Which of 13 crystals of space group R-3m has an elastic constant C12 of 140.8 GPa, within 7.0 GPa? We calculate the elastic constant C12 for one candidate at a time with PET-OMat-S in UPET. Earlier calculations give the volume per atom of every candidate. The values are listed below.

| candidate | volume per atom (Å³) |
|---|---|
| TaAl4Co | 17.0 |
| Zr3V2CN4 | 10.9 |
| Sc4Ga2PtIr | 18.2 |
| In2Co3Te2 | 19.2 |
| NaInTe2 | 31.3 |
| AuIrTe2 | 27.9 |
| W3Mo4 | 16.4 |
| Zr2Nb2MoC5 | 11.8 |
| CoPd6Pt | 15.0 |
| Ca3Gd2Mg3 | 32.3 |
| Nb2AgRu3 | 16.1 |
| K3NaCuCl6 | 29.5 |
| AlCo4Ni2Pt | 11.8 |

For crystals of space group R-3m, earlier results link the two properties. Those with a larger volume per atom mostly have a lower elastic constant C12. The next candidate is chosen on this basis.

Candidate 1 is AlCo4Ni2Pt, with a result of 156.6 GPa. This is too high. So a crystal with a larger volume per atom is next: CoPd6Pt, with 15.0 Å³. It gives 145.4 GPa. This crystal meets the target of 140.8 GPa. The search ends here.